## Finding the strain along [010] under uniaxial stress that gives TaWMo2As6 (Cm) the wanted density

The task is to find out at which strain along [010] under uniaxial stress the density of TaWMo2As6 (Cm) equals 9.22 g/cm³, within 0.01 g/cm³, using calculations with PET-MAD-S 1.6 in UPET. Only the settings -1.5, 0, +1.5 and +3 % can be used for the runs, so we have to pick from this list.

The first run, at +3 %, gives 9.15 g/cm³.

Our result is too low, so we need to move the setting. We know that stretching a crystal usually lowers its density. That points us to +1.5 %, which gives 9.18 g/cm³.

If we draw a straight line through the last two results, it hits the target at about -0.5 %. We run the nearest available setting, 0 %, and get 9.22 g/cm³.

This falls within the tolerance, so the search is finished.